For 14 crystals that contain silicon, the question is which one has a density of 3.430 g/cm³ within 0.200 g/cm³. Runs use PBE with VASP 6.6.1, one crystal at a time.

The candidates and their mean atomic masses, known in advance:

| candidate | structure | mean atomic mass (u) |
|---|---|---|
| Hf3MoSi | Pmmm | 131.90 |
| SiB | Cmcm | 19.45 |
| Si3N4 | Cmmm | 20.04 |
| Ru2SiGe3 | P6/mmm | 74.69 |
| LaRu2OsSi2 | P4/mmm | 97.91 |
| SiPbI2 | R-3m | 122.27 |
| Mg2Si3N | P6_3/mmc | 24.48 |
| Si2O | Ama2 | 24.06 |
| HfSi | zinc blende | 103.29 |
| CaSi3N2 | P-4m2 | 25.39 |
| SrSi3 | P6_3/mmc | 42.97 |
| TiSi2 | Pmmm | 34.68 |
| TiSi2 | cubic Laves | 34.68 |
| Hf3Si2N | P4mm | 100.94 |

The candidates are crystals that contain silicon. Earlier results for crystals that contain silicon indicate that a higher mean atomic mass mostly comes with a higher density, and this guides which candidate is tried. SiPbI2 comes first and gives 6.234 g/cm³. This is too high, so a crystal with a lower mean atomic mass is next: Ru2SiGe3, with 74.69 u. It gives 7.244 g/cm³. Ru2SiGe3 goes against the expected trend and lands further from the target. The mean atomic mass alone does not decide, and the search goes on. The next candidate, SiB, has a lower mean atomic mass of 19.45 u and gives 3.117 g/cm³. A straight line through the last two results puts the target at a mean atomic mass of about 23.64 u. Si2O comes nearest among those left (24.06 u) and gives 2.966 g/cm³. With Si2O, the result moved the wrong way despite its mean atomic mass. Other factors play a part, and the search goes on. The next candidate, TiSi2 (Pmmm), has a higher mean atomic mass of 34.68 u and gives 3.362 g/cm³. With this result the crystal meets the target of 3.430 g/cm³, after five runs in all.